The aim of this part is to find the strain along [0001] under uniaxial stress at which the density of Co6Ni5Rh (P3m1) reaches 9.17 g/cm³, to within 0.01 g/cm³, using PBE calculations in the unnamed code. Only the settings -0.8, 0, +0.8 and +1.6 % were available for the runs.

The first run, at +1.6 %, gives 9.12 g/cm³. It is known that stretching a crystal usually lowers its density. As the current value was too low, this pointed towards 0 %, and that run returned 9.21 g/cm³. A linear estimate from the last two runs puts the target near +0.71 %, so I chose the nearest available setting, +0.8 %, where the result is 9.17 g/cm³. This is close enough to the target of 9.17 g/cm³, so the search ended after three runs.

All the runs discussed so far are summarised below in the sequence in which they were performed.

```
strain (%),density (g/cm³)
1.6,9.12
0,9.21
0.8,9.17
```